# Finding a target surface energy among films that contain aluminium

The runs below search 11 films that contain aluminium for one whose surface energy is 1.02 J/m², allowing 0.06 J/m² either way. Each run covers one candidate and uses rigid-ion Morse in LAMMPS.

For each candidate, the mean nearest-neighbour distance is already known from previous calculations. These values are listed below.

```
candidate	crystal structure	film	mean nearest-neighbour distance (Å)
LiAlO2(11-20)	R-3m	5.7 Å	1.832
Al2O3(11-20)	R3m	6.0 Å	1.740
Sr3Al2O6(101)	I4/mmm	11.0 Å	2.020
AlCuO2(11-20)	P6_3/mmc	7.2 Å	1.815
Al4GeO8(001)	C2/m	15.1 Å	1.749
ScAl3O6(10-10)	P-3m1	8.2 Å	1.836
ScAlO3(11-20)	R3c	5.1 Å	1.851
ScAlMgO4(11-20)	R3m	8.1 Å	1.895
ScZnAlO4(11-20)	R3m	6.4 Å	1.881
CaAl2O4(010)	P2_1/m	5.7 Å	1.917
Li5AlO4(010)	Pmmn	9.6 Å	1.832
```

Among films that contain aluminium, earlier results suggest that the surface energy mostly falls as the mean nearest-neighbour distance rises. The search uses this to choose the next candidate.

The first candidate is ScAlMgO4(11-20), and its surface energy comes out as 1.64 J/m². Too high, so the next choice is Sr3Al2O6(101), whose mean nearest-neighbour distance is larger (2.020 Å). The result is 1.00 J/m². The search stops here, since this crystal is the one that was looked for.